Finding the pressure that gives NiCuAgSn (R3m) a wanted density

The task: find the pressure at which NiCuAgSn (R3m) has a density of 10.745 g/cm³, to within 0.060 g/cm³. Each run is an r2SCAN calculation in the unnamed code. The choice is limited to 0, 5, 10 and 20 GPa, the only settings at which runs can be made.

We start at 0 GPa and get 9.544 g/cm³. The current value is too low. Since pressure raises the density, we choose 10 GPa, and the result is 10.234 g/cm³. Draw a straight line through the last two results: it hits the target near 17.4 GPa. The nearest setting we can use is 20 GPa, and it gives 10.766 g/cm³. This meets the target within the tolerance, and the search ends.